# Searching among crystals that contain gold for a crystal with a prescribed elastic constant C33

The task is to identify, among 10 crystals that contain gold, a crystal whose elastic constant C33 equals 235.98 GPa within 6.00 GPa. Calculations are performed with PET-OMat-S in UPET for one candidate at a time. For each candidate, the volume per atom is already known from previous calculations, as the table shows.

| candidate | structure | volume per atom (Å³) |
|---|---|---|
| InAuP2 | P-4m2 | 23.233 |
| In4Cu7Au | P-3m1 | 15.798 |
| Mg6CuAu | P4/mmm | 19.059 |
| AlAgAu4 | P-6m2 | 17.579 |
| In2Au9Sn | P-3m1 | 19.231 |
| Cd3Ag2Au3Pd4 | P-3m1 | 17.598 |
| CuAuPd2Sn2 | P-3m1 | 17.626 |
| InAuSn2 | P-3m1 | 28.505 |
| AlNi6Au | P4/mmm | 11.901 |
| Li4InAuPb2 | R-3m | 19.442 |

The choice of candidate follows a trend seen in earlier results for crystals that contain gold: where the volume per atom is larger, the elastic constant C33 is mostly lower.

The calculation for InAuSn2, the first candidate, yields 28.04 GPa. The result is below the target, so we continue with In4Cu7Au, a candidate with a smaller volume per atom (15.798 Å³), and obtain 127.61 GPa. Because the last result is too low, we move to AlNi6Au, whose volume per atom of 11.901 Å³ is smaller. The calculation yields 235.11 GPa. Since the value falls inside the tolerance, the search ends here with this crystal as the one sought.